Finding the biaxial strain in the (0001) plane at which V2Mo2TeS7 (P3m1) reaches a given mean nearest-neighbour distance

To find the biaxial strain in the (0001) plane that gives V2Mo2TeS7 (P3m1) a mean nearest-neighbour distance of 2.387 Å within 0.001 Å, I ran PBE+D3(BJ) calculations in VASP. We can only run the calculations at -2, -1, 0, +1 and +2 %.

I started at +1 %, which gives 2.407 Å. The value so far is too high. Since stretching a crystal usually moves its atoms apart, the next run was 0 %, which gave 2.400 Å. From a straight line through the last two points, the target falls at about −1.9 %. At −2 %, the nearest setting, the result is 2.387 Å. The result is within the tolerance. The search is finished after three runs.

Below is each run mentioned so far, in the sequence in which it was carried out.

```
strain (%),mean nearest-neighbour distance (Å)
1,2.407
0,2.400
-2,2.387
```